Which of 11 crystals that contain barium has a band gap of 1.646 eV, to within 0.200 eV? We calculate the band gap for one candidate at a time, using GLLB-SC in GPAW. Before these calculations, the structures were relaxed with PBEsol, a different method. Before any calculation, the mean atomic mass of all candidates is known. It is listed below.

| candidate | mean atomic mass (u) |
|---|---|
| Ba2ZrTiO6 (Fm-3m) | 51 |
| Ba2ZnMoO6 (Fm-3m) | 53 |
| Ba2S3 (I4_1md) | 74 |
| Ba3CdF8 (Pm-3m) | 56 |
| BaSr2Ti3O9 (P-3m1) | 40 |
| BaCO3 (Pnma) | 39 |
| Ba2C2S2IN2Cl (Pm) | 55 |
| BaSrF4 (P4/mmm) | 50 |
| Ba3Na3BiP2 (P-6) | 84 |
| BaSrBrN (P2/m) | 80 |
| BaCa2S3 (P-3m1) | 52 |

For crystals that contain barium, earlier results indicate that mean atomic mass and band gap mostly run against each other. A higher mean atomic mass tends to mean a smaller value of band gap, and we let this steer the search. For BaSrBrN, our first candidate, the result is 2.998 eV. Since the result is too high, we choose Ba3Na3BiP2, whose mean atomic mass of 84 u is higher. The calculation gives 1.629 eV. With this result the search ends, since the crystal matches the target of 1.646 eV.